The exercise asked at which shear strain between [110] and [001] the band gap of BaSrHf2O6 (P4/mmm) reached 3.56 eV, within 0.01 eV. Calculations with PBEsol in VASP were used to answer it. Calculations were limited to the settings 0, +1.2, +2.4 and +3.6 %.

We began at 0 % and obtained 3.62 eV. With the first run at the end of the available range and its result too high, every remaining candidate lay on one side. We took +1.2 % next and obtained 3.56 eV. This was within the tolerance of the target, and the search ended after two runs.